# Choosing biaxial strain in the (0001) plane to set the in-plane stress of WMoTe2S2 (P3m1)

Using PBE+D3(BJ) in VASP, I look for the biaxial strain in the (0001) plane at which WMoTe2S2 (P3m1) reaches an in-plane stress of 1.6 GPa, within 0.3 GPa. Available settings: -1.5, -0.75, +0.75 and +1.5 %. Calculations at other settings are not possible.

Starting at -1.5 %, I get -3.5 GPa. My current result is too low, and more stretching needs more tensile stress. I therefore chose -0.75 % and obtained -1.7 GPa. Drawing a straight line through the last two results puts the target near +0.62 %. At +0.75 %, the nearest setting, I obtain 1.6 GPa. This meets the target within the tolerance, which ends the search after three runs.